Goal: a refractive index at 589 nm of 1.56 for Kr (fcc), within 0.01, by varying the pressure. All runs use r2SCAN+D3(BJ) (shifted to the HISS gap) in VASP 6.6.1. Runs are possible only at 0, 2, 4, 6 and 8 GPa.

Starting at 0 GPa, the result is 1.42. The first run was made at an end of the range, and its value falls short of the target. This leaves settings on one side only, and 4 GPa, run next, gives 1.56. This is within the tolerance, so the search ends.